Problem: 13 crystals of space group P-3m1 are candidates for a formation energy of -0.28 eV/atom, within 0.07 eV/atom. We calculate them one by one with PBE in the unnamed plane-wave code. Below, mean nearest-neighbour distance for each candidate, taken from earlier calculations.

| candidate | mean nearest-neighbour distance (Å) |
|---|---|
| MgHfCu2O4 | 1.89 |
| Fe3Co2Ni | 2.46 |
| BaCaSi4 | 2.67 |
| CuAu5Sn6 | 2.80 |
| ScAlAg2O4 | 2.06 |
| K2Pb7 | 3.43 |
| Ag2PtF6 | 2.13 |
| HgPb2Te2Se | 3.11 |
| Mn3Al2Co6Sb | 2.46 |
| BaEuSi4 | 2.66 |
| Na2Pb7 | 3.39 |
| MnCrP2 | 2.31 |
| Ru2W | 2.62 |

Guide: in earlier results for crystals of space group P-3m1, the formation energy is mostly higher where the mean nearest-neighbour distance is larger.

Candidate 1 is ScAlAg2O4, which gives -2.05 eV/atom. To bring the value up, we choose a larger mean nearest-neighbour distance. K2Pb7 has 3.43 Å and gives -0.11 eV/atom. A linear estimate places the target at about 3.31 Å in mean nearest-neighbour distance. Of the remaining crystals, Na2Pb7 (3.39 Å) is nearest. Result: -0.02 eV/atom. Na2Pb7 goes the wrong way, contrary to the rule of thumb. So mean nearest-neighbour distance is not the whole story. We go on. Since the value is too high, HgPb2Te2Se follows, its mean nearest-neighbour distance being smaller at 3.11 Å. It yields -0.30 eV/atom. Its value matches -0.28 eV/atom within the tolerance, so this is the crystal looked for.